Selecting a crystal by c-axis lattice thermal conductivity at 300 K from crystals of three elements

This section looks among 16 crystals of three elements for one whose c-axis lattice thermal conductivity at 300 K lies within 3.0 W/(m K) of 30.8 W/(m K). Each candidate was calculated in turn with PET-OMat-S in UPET. I list below the transverse speed of sound of the candidates, as known from earlier calculations.

| candidate | transverse speed of sound (km/s) |
|---|---|
| MgGeN2 (R-3m) | 5.12 |
| Ga2InP3 (I-4m2) | 3.09 |
| B2PN (P-4m2) | 7.87 |
| MgCd2Te3 (I-4m2) | 1.60 |
| GaIn2P3 (I-4m2) | 2.83 |
| CsCd4P3 (P4/mmm) | 1.67 |
| B2SbP (P-4m2) | 4.54 |
| CsMg4P3 (P4/mmm) | 2.66 |
| Ga5In3Sb8 (I-4m2) | 2.05 |
| Li6SeS2 (I4/mmm) | 3.74 |
| Al6P5N (P31m) | 4.52 |
| Al6AsN5 (P31m) | 5.12 |
| Ca2PBr (R-3m) | 2.68 |
| Ga3B2P5 (R3m) | 4.11 |
| ZnBeS2 (P-4m2) | 3.69 |
| NaIrS2 (P-3m1) | 2.43 |

Earlier results for crystals of three elements show that those with a higher transverse speed of sound mostly have a higher c-axis lattice thermal conductivity at 300 K, and I used this to guide the choice. I began with CsCd4P3, which gave 0.3 W/(m K). As the result was below the target, the next candidate needed a higher transverse speed of sound. Ga2InP3, with 3.09 km/s, gave 32.4 W/(m K). This crystal is the one that was sought, and the search ended after two runs.